This search looks for the share of Ga replaced by Al at which GaInP2 (P3m1) reaches a formation energy of -0.32 eV/atom, within 0.01 eV/atom. I ran the calculations with PBEsol in VASP 6.6.1. In this setup, runs are possible only at 0, 25, 50, 75 and 100 %.

Starting point: 0 %, result -0.27 eV/atom.
I started at the end of the available range and got a value that was too high. That leaves only the settings on one side, and I continued with 25 %, which gave -0.29 eV/atom.
I continued in the same direction to 50 %, since the previous step had not gone far enough. It gave -0.32 eV/atom.
The result lies within the tolerance of the target, so no further runs are needed.